Finding the pressure at which AlInP2 (R3m) reaches the wanted mean nearest-neighbour distance

You want to know what pressure brings the mean nearest-neighbour distance of AlInP2 (R3m) to 2.423 Å, give or take 0.001 Å. I find out with GFN1-xTB in tblite. Keep in mind that the setup allows 0, 0.5, 1 and 2 GPa and nothing else.

Starting at 0 GPa, I get a value of 2.434 Å. So far the value comes out too high. I choose 0.5 GPa next because pressure usually brings the atoms closer together, and it gives 2.429 Å.

Going by a straight line through the last two points, the target lies at about 1.10 GPa. So I take 1 GPa, the nearest setting, which gives 2.424 Å. That is within the tolerance, and the search stops here.

You can find every run from above in this table, kept in the order in which I made them.

```
pressure (GPa),mean nearest-neighbour distance (Å)
0,2.434
0.5,2.429
1,2.424
```